This section describes a search among 16 crystals that contain scandium for a band gap of 0.596 eV (tolerance 0.100 eV). Candidates were calculated sequentially with RPBE in VASP 6.6.1. The volume per atom of each candidate, as known from earlier calculations, is listed in the table below.

| candidate | structure | volume per atom (Å³) |
|---|---|---|
| ScGaN2 | P4/mmm | 11.1 |
| ScAl2GaO6 | I-42m | 9.9 |
| ScNi5 | P6/mmm | 13.3 |
| Sc2TeO2 | I4/mmm | 17.0 |
| Sc5InN6 | P2/m | 12.1 |
| YScAl2N4 | R3m | 11.0 |
| LuScAl2O6 | I-42m | 10.0 |
| ScTaO4 | P-4m2 | 11.2 |
| ScSb | rock salt | 26.3 |
| ScAlN2 | P4/mmm | 10.4 |
| Sc3HfN4 | Pm-3m | 11.7 |
| ScAl2InO6 | I-42m | 10.2 |
| Sc2SO2 | I4/mmm | 14.8 |
| Sc3In2N5 | I4/mmm | 12.4 |
| YScN2 | P4/mmm | 13.5 |
| Sc3AlN4 | Pm-3m | 11.1 |

Previous results for crystals that contain scandium show a general tendency for the band gap to be smaller when the volume per atom is larger, and candidates were chosen with this in mind.

The first candidate is Sc3In2N5, for which the band gap comes out at 0.471 eV. The value lies below the target. The next candidate, Sc5InN6, has a smaller volume per atom of 12.1 Å³ and yields 0.605 eV. This crystal is therefore the one sought, and the search ends here.